Progress report: strain along [11-20] under uniaxial stress and the volume per atom of ScIn3O6 (P-3m1)

I am looking for the strain along [11-20] under uniaxial stress at which the volume per atom of ScIn3O6 (P-3m1) comes to 13.410 Å³ (within 0.004 Å³), using SevenNet-0+D3(BJ) in SevenNet. I can only run calculations at the following settings: -1.6, -0.8, 0, +0.8 and +1.6 %.

At 0 % I get 13.428 Å³. The value so far was too high. Since stretching a crystal usually gives it more volume, I moved to -0.8 %, on the side this points to, and obtained 13.408 Å³. Since this is within the tolerance, no further runs were needed. To reach exactly 13.410 Å³, the interpolated setting would be about -0.720 %.